**Search for a target elastic constant C11 among crystals that contain chlorine**

Among 12 crystals that contain chlorine, a crystal with an elastic constant C11 within 2.00 GPa of 28.44 GPa is sought. Each candidate is calculated in turn with PBEsol, using the unnamed plane-wave code.

The following table gives each candidate with its volume per atom, taken from earlier calculations.

```
candidate  structure  volume per atom (Å³)
K4PCl           R-3m                  37.3
KNaMnCl6        P312                  27.9
Rb3Mo2Cl9   P6_3/mmc                  27.0
CuAgCl2         P3m1                  21.3
Ag5BrCl4      I4/mmm                  20.8
KLiMnCl6        P312                  25.6
Rb3W2Cl9    P6_3/mmc                  26.8
Li5BrCl4      I4/mmm                  17.0
Ag2ClF        P4/mmm                  17.4
K4I3Cl         Im-3m                  35.3
K6MnCl8        Fm-3m                  31.0
K4BrCl3         R-3m                  31.5
```

Since earlier results for crystals that contain chlorine mostly pair a larger volume per atom with a lower elastic constant C11, the candidates are chosen accordingly.

A first calculation for KNaMnCl6 gives 23.12 GPa.

The result falls short of the target. The next candidate therefore has a smaller volume per atom: KLiMnCl6 (25.6 Å³), which gives 29.72 GPa.

The crystal matches the target value 28.44 GPa within the tolerance, which ends the search.